In-plane stress of Ga2InSb3 (Imm2) as a function of biaxial strain in the (001) plane

This entry determines the biaxial strain in the (001) plane at which Ga2InSb3 (Imm2) attains an in-plane stress of −0.7 GPa, within a tolerance of 0.1 GPa. The calculations use PBE+D3(BJ) and were run in CP2K. It should be understood that results can be obtained solely at -2, -1, +1 and +2 %.

Starting at +1 %, one obtains 0.6 GPa.

At this stage the result is too high. It is known that more stretching needs more tensile stress, and the search therefore moves to −1 %, where the value is −0.7 GPa.

This result agrees with the target of −0.7 GPa within the tolerance, and the search ends after two runs.